## Search over biaxial strain in its plane for a chosen mean nearest-neighbour distance of InS (single layer)

Runs with PBEsol+D3 in SIESTA 5.4.2 are used to find the biaxial strain in its plane at which InS (single layer) reaches a mean nearest-neighbour distance of 2.546 Å. A deviation of up to 0.003 Å is accepted. Calculations are available only at 0, +1.5, +3 and +6 %.

At 0 %, the first run gives 2.531 Å. A result that is too low calls for a change of setting. The change is chosen because stretching a crystal usually moves its atoms apart. +3 % is taken next. It yields 2.560 Å. The last two runs define a straight line. It meets the target at about +1.6 %. The next run is at +1.5 %, the nearest available setting, and gives 2.545 Å. The result at +1.5 %, 2.545 Å, meets the target. No further run is needed.